# Finding the biaxial strain in the (111) plane that gives PbF2 (fluorite) a chosen in-plane stress

Target: an in-plane stress of -2.93 GPa ± 0.30 GPa for PbF2 (fluorite). Setting varied: biaxial strain in the (111) plane. Method: PET-OMAD-S, run in UPET. Runs are possible only at the following settings: -3, -1.5, +1.5 and +3 %.

At +3 % the first run gives 2.46 GPa. The result so far is too high. As more stretching needs more tensile stress, the search moves to +1.5 %, which yields 1.18 GPa. A linear estimate from the last two runs gives about -3.3 %. The next run uses the nearest setting, -3 %, and gives -2.91 GPa. The target -2.93 GPa is met within the tolerance, and the search ends.